At which biaxial strain in the (0001) plane does the effective hole mass of MoS2 (P6_3/mmc) reach 0.77 mₑ, within 0.01 mₑ? This is answered by calculations with GLLB-SC in GPAW 26.7.0. Before these calculations, the structures had been relaxed with a different method, PBE+D3(BJ). Runs can be carried out at -2, -1, 0, +1 and +2 %, and at no other setting.

We begin at 0 %, which yields 0.70 mₑ.
The value is below the target. Since a single point gives no direction, a second run follows at +1 %. It gives 0.68 mₑ.
The result moved in the wrong direction. A run at -1 %, on the other side, gives 0.76 mₑ.
This meets the target of 0.77 mₑ within the tolerance. The search is complete.

In order of execution, the runs described above are as follows.

| strain (%) | hole mass (mₑ) |
|---|---|
| 0 | 0.70 |
| 1 | 0.68 |
| -1 | 0.76 |